Locating a required effective electron mass among crystals that contain hafnium

Task: search 10 crystals that contain hafnium for an effective electron mass of 0.26 mₑ within 0.03 mₑ, running optB86b-vdW in VASP for one candidate at a time. All crystal structures had first been relaxed with PBE. From earlier calculations, the candidates have the following values of band gap.

\begin{tabular}{lr}
\hline
candidate & band gap (eV) \\
\hline
HfO2 (P2\_1/c) & 3.932 \\
BaHfSnPbO6 (I-4) & 3.348 \\
Zr2HfO6 (P-3m1) & 3.416 \\
HfGeO4 (I4\_1md) & 1.766 \\
Li2HfWSe6 (R3) & 0.330 \\
HfZn2GeO6 (R3) & 2.830 \\
Zr3HfO8 (Pmmm) & 3.365 \\
HfZn2PbO6 (R3) & 1.445 \\
HfSiO4 (Pmc2\_1) & 4.571 \\
Mg2HfTiO6 (P4/mmm) & 0.691 \\
\hline
\end{tabular}

Earlier results for crystals that contain hafnium show band gap and effective electron mass mostly rising together: a larger band gap, a larger effective electron mass. The next candidate is chosen accordingly.

Candidate 1 is BaHfSnPbO6, which gives 0.42 mₑ. Since the value is too high, HfZn2GeO6 follows, its band gap being smaller at 2.830 eV. It yields 0.30 mₑ. The result is above the target, so we move to a smaller band gap and take HfGeO4, at 1.766 eV. Result: 0.33 mₑ. Against the rule of thumb, HfGeO4 lands further from the target. Clearly band gap alone does not decide, and we continue. Since the value is too high, HfZn2PbO6 follows, its band gap being smaller at 1.445 eV. It yields 0.27 mₑ. The search ends here: this crystal is the one sought, after four runs.